At what biaxial strain in the (10-10) plane does the density of Co4Si3Ge (R3) come to 7.39 g/cm³, within 0.01 g/cm³? To answer this, we ran calculations with PBEsol in VASP 6.6.1 at a sequence of settings. Our runs are restricted to 0, +1, +2 and +3 %, which means any answer must come from among these points.

Our starting point was 0 %, where the calculation gave 7.48 g/cm³. Since stretching a crystal usually lowers its density, and the value found so far was too high, the search shifted to +2 %, where the result was 7.30 g/cm³. A linear estimate from the latest two points places the target at roughly +1.0 %, and the run at the nearest setting, +1 %, returned 7.39 g/cm³. That is close enough to the target of 7.39 g/cm³, and no further runs were needed.

The following table gathers the runs covered so far and keeps them in the order in which they were done.

\begin{tabular}{lr}
\hline
strain (\%) & density (g/cm³) \\
\hline
0 & 7.48 \\
2 & 7.30 \\
1 & 7.39 \\
\hline
\end{tabular}